Calculations at the AM05 level with SIESTA were used to find the biaxial strain in the (10-10) plane for which the strain normal to the plane of Al5InSb6 (P31m) equals −0.6 % to within 0.2 %. Runs can be performed only at the settings -2.4, -1.2, +1.2 and +2.4 %, and no intermediate values are accessible.

The first calculation, performed at +2.4 %, yielded −1.4 %.

The value obtained so far was too low. Since a crystal that is stretched in a plane usually gets thinner across it, the search moved to −1.2 %, which gave 0.8 %.

Linear estimation from the last two runs gives approximately +1.1 %. The calculation was therefore performed at +1.2 %, the nearest setting available, and gave −0.7 %.

This is within the tolerance, and the search was therefore ended.